Out of 10 crystals of three elements, we want the one with a band gap of 1.19 eV, give or take 0.08 eV. Each candidate gets its own rSCAN run in GPAW 26.7.0. Before these runs, the structures had already been relaxed, using HSE06. We don't have to calculate the mean atomic mass. It's already known for every candidate:

| candidate | structure | mean atomic mass (u) |
|---|---|---|
| ZnSnP2 | I-42d | 62 |
| SrSiAs2 | I-42d | 66 |
| MgSiAs2 | I-42d | 51 |
| GaB3N4 | P-43m | 20 |
| GaAsO3 | R3m | 39 |
| Ba2GeO4 | I4/mmm | 59 |
| ScCuS2 | I-42d | 43 |
| NaNbO3 | P4mm | 33 |
| KNbO3 | P4mm | 36 |
| YVO4 | I4_1/a | 34 |

Earlier results on crystals of three elements tell us something. Mean atomic masses and band gaps mostly move in opposite directions there. A higher mean atomic mass points to a smaller band gap. That guides the search.

1. The first run is ScCuS2, and it gives 1.32 eV.
2. The value is too high, so we move to a higher mean atomic mass. We take Ba2GeO4 (59 u) and get 3.08 eV.
3. The rule of thumb didn't hold for Ba2GeO4. Its result is further from the target. The mean atomic mass alone doesn't decide it. We carry on. As the value is too high, the search moved to a higher mean atomic mass, choosing SrSiAs2 (66 u). The calculation gave 1.16 eV.

So this is the crystal we were looking for.